Matching a wanted lattice parameter a in SnAs (rock salt) by changing the pressure

At what pressure does SnAs (rock salt) reach a lattice parameter a of 5.68 Å, to within 0.01 Å? I run PET-MAD-S 1.6 calculations in UPET to answer that. I can run the calculations at 0, 1.5, 3 and 4.5 GPa and at no other settings.

The first result, at 0 GPa, is 5.76 Å. At this point the result is too high, and pressure usually shortens the lattice parameters. That points to 1.5 GPa, and the run there gives 5.72 Å.

Drawing a straight line through the last two results, I expect the target near 3.0 GPa. I run the nearest available setting, 3 GPa, and get 5.68 Å. It falls within the tolerance, which ends the search after three runs.